# Which of the boron-doped crystals that contain oxygen has the wanted maximum gap near the Fermi level?

Our aim was to find a candidate among 8 boron-doped crystals that contain oxygen with a maximum gap near the Fermi level within 0.1 eV of 1.3 eV. The calculations were done one crystal at a time in the unnamed code with r2SCAN+rVV10. From earlier calculations we already know the change in volume per atom for every candidate. These values are shown here:

| candidate | crystal structure | defect | change in volume (%) |
|---|---|---|---|
| AlWO4 | C2/m | B-doped, cell of 36 atoms | 2.189 |
| Mg2SiO4 | P-3m1 | B-doped, cell of 42 atoms | −1.449 |
| InGaZnO4 | R3m | B-doped, cell of 28 atoms | −2.730 |
| Y2CN2O2 | P6_3/mmc | B-doped, cell of 42 atoms | 0.327 |
| In2Ge2O7 | Fd-3m | B-doped, cell of 44 atoms | 0.470 |
| LiTaO3 | R3c | B-doped, cell of 40 atoms | −0.915 |
| Y2Si2O7 | C2/m | B-doped, cell of 33 atoms | −1.655 |
| BaO2 | I4/mmm | B-doped, cell of 24 atoms | 3.555 |

For boron-doped crystals that contain oxygen, a larger change in volume per atom usually goes along with a smaller maximum gap near the Fermi level, based on earlier results. This helped us choose the next candidate. First we calculated B-doped Y2Si2O7: 4.2 eV. The value is above the target, so we picked B-doped AlWO4, which has a larger change in volume per atom (2.189 %). Its result is 0.6 eV. That falls short of the target. Moving to a smaller change in volume per atom, we tried B-doped In2Ge2O7 at 0.470 %, which gives 1.3 eV. So this is the crystal we were looking for.